Target lattice parameter a for Th2BiN2 (I4/mmm): search over the pressure

The aim is to find the pressure at which Th2BiN2 (I4/mmm) has a lattice parameter a of 4.0401 Å, to within 0.0020 Å. Calculations use optB86b-vdW in VASP 6.6.1. Only the settings 0, 1, 2 and 4 GPa can be used.

A first calculation at 0 GPa yields 4.0627 Å. The current result is too high. It is known that pressure usually shortens the lattice parameters. This points to 1 GPa, which gives 4.0508 Å. Drawing a straight line through the last two results gives about 1.9 GPa. At 2 GPa, the nearest setting, the result is 4.0397 Å. At 2 GPa, the result of 4.0397 Å lies within tolerance of the target. The search ends here.

The table below lists all runs in the order they were made.

```
pressure (GPa)   a (Å)
0               4.0627
1               4.0508
2               4.0397
```